We search 10 crystals that contain magnesium for one with a formation energy of −1.37 eV/atom within 0.06 eV/atom, calculating formation energy with PBE+D3 in SIESTA for one candidate at a time. Known values of mean atomic mass for all candidates are as follows.

| candidate | structure | mean atomic mass (u) |
|---|---|---|
| MgHgI4 | P-4m2 | 122 |
| MgZnPF | P-6m2 | 35 |
| MgHgCl4 | P-4m2 | 61 |
| Mg5ZnO6 | P4/mmm | 24 |
| MgSnO2 | P4mm | 44 |
| MgZn2HgTe4 | P-4m2 | 108 |
| Mg2Cd3HgTe6 | C2 | 113 |
| MgZn2O3 | Cm | 34 |
| Mg4TeSe3 | P-43m | 58 |
| MgZn4Te5 | R3m | 92 |

Among crystals that contain magnesium, previous calculations indicate that those with a higher mean atomic mass mostly have a higher formation energy, which is used to select the next candidate.

Initial candidate: MgHgI4, with −0.98 eV/atom. This is above the target, so the next candidate has a lower mean atomic mass: Mg2Cd3HgTe6, with a mean atomic mass of 113 u. It gives −0.46 eV/atom. Contrary to the rule, the result for Mg2Cd3HgTe6 is further from the target. Mean atomic mass therefore does not fully control the result. The next candidate, MgHgCl4, has a lower mean atomic mass of 61 u, chosen because the last result was too high. Its result is −1.32 eV/atom. This crystal is therefore identified as the one sought, and no further candidates are examined.